This section looks for the biaxial strain in the (0001) plane at which the band gap of Y3Sc2InN6 (P3m1) is 0.515 eV, within 0.004 eV. All runs use PBE in GPAW. The accessible settings are limited to -1, -0.5, 0, +0.5 and +1 %, and no intermediate values can be run.

A first run at 0 % yields 0.550 eV.
The result lies above the target, but one run cannot tell which way to move. At -1 %, the second run gives 0.476 eV.
The last two runs, joined by a straight line, put the target near -0.47 %. -0.5 % is the closest available setting and gives 0.513 eV.
The search is complete, since this value is within the tolerance.

All runs described above are listed below in the order in which they were made.

| strain (%) | band gap (eV) |
|---|---|
| 0 | 0.550 |
| -1 | 0.476 |
| -0.5 | 0.513 |